# Searching crystals that contain mercury for a given formation energy

Which of these 14 crystals that contain mercury has a formation energy of −1.380 eV/atom, within 0.040 eV/atom? The formation energy is calculated with PBEsol in Quantum ESPRESSO, one candidate at a time. For every candidate, the mean atomic mass is known in advance. Here it is:

```
candidate	mean atomic mass (u)
Hg2AsI (R3m)	150.8
HgAs2O6 (P-31m)	49.6
Zn3Cd3HgSe7 (R3m)	91.9
ZnCu2Hg (Pmmm)	98.3
Hg2TeS (R3m)	140.2
Hg4Se3S (P-4m2)	133.9
Hg5SeS4 (R3m)	121.0
CdHg5Te6 (P31m)	156.7
TiHg (P4/nmm)	124.2
Cd2HgTe3 (P3m1)	134.7
LiAl2HgPd4 (R-3m)	85.9
Mg2Cd2HgS5 (R3m)	63.4
Li4HgGeO4 (C2/m)	36.5
Zn3CdHgS5 (R3m)	66.9
```

Earlier results for crystals that contain mercury show that those with a higher mean atomic mass mostly have a higher formation energy, which helps guide the choice.

1. A first calculation for CdHg5Te6 yields a formation energy of −0.154 eV/atom.
2. To bring the value down, a crystal with a lower mean atomic mass is needed. Li4HgGeO4, with a mean atomic mass of 36.5 u, gives −1.362 eV/atom.

This crystal is within the tolerance, and the search is complete.